In this exercise, the density of states near the Fermi level of 10 crystals of space group P3m1 that contain nitrogen is calculated one candidate at a time, using WC in SIESTA, until one comes within 0.008 states/eV per atom of 0.382 states/eV per atom. The crystal structures had been relaxed with r2SCAN before these calculations were carried out.

Each candidate is listed below together with its mean atomic mass, which is known in advance.

```
candidate   mean atomic mass (u)
TaMoN2                      76.2
NbWCN                       75.7
Ta2VWN4                     81.6
Ti3TaAl2N2                  50.8
ZrTi2CN2                    37.8
Ti3Al2RuN2                  40.8
Ti3VAl2N2                   34.6
Ti3NbAl2N2                  39.8
HfTiNbN3                    60.2
ZrHfNbN3                    67.4
```

In earlier results for crystals of space group P3m1 that contain nitrogen, crystals with a higher mean atomic mass have usually had a lower density of states near the Fermi level. The search makes use of this trend.

Our first candidate, Ti3Al2RuN2, gives 0.657 states/eV per atom.

Too high. A higher mean atomic mass should help, so Ta2VWN4 is next, with a mean atomic mass of 81.6 u. It gives 0.255 states/eV per atom.

The last two results, joined by a straight line, point to a mean atomic mass near 68.7 u. We therefore try ZrHfNbN3 (67.4 u), the nearest remaining candidate, and obtain 0.339 states/eV per atom.

A straight line through the last two results puts the target at a mean atomic mass of about 60.1 u. Of the remaining candidates, HfTiNbN3 comes nearest (60.2 u), and it gives 0.380 states/eV per atom.

HfTiNbN3 meets the target with 0.380 states/eV per atom, after four runs.